This memo sets out a search for the thickness of a film with (001) faces giving WGe2 (I4/mmm) a surface energy of 1.476 J/m² within 0.005 J/m², using PBE calculations in Quantum ESPRESSO 7.5. Only the settings 4.1, 8.3, 12.4 and 16.6 Å are available for calculation.

A first calculation at 16.6 Å yields 1.490 J/m². Because the first setting was at the edge of the range and its value was too high, the remaining settings all lie in one direction. 8.3 Å follows and returns 1.421 J/m². The results at 8.3 Å and 16.6 Å straddle the target. A run at 12.4 Å, in between, gives 1.476 J/m². That is close enough to the target, and the search stops at this point.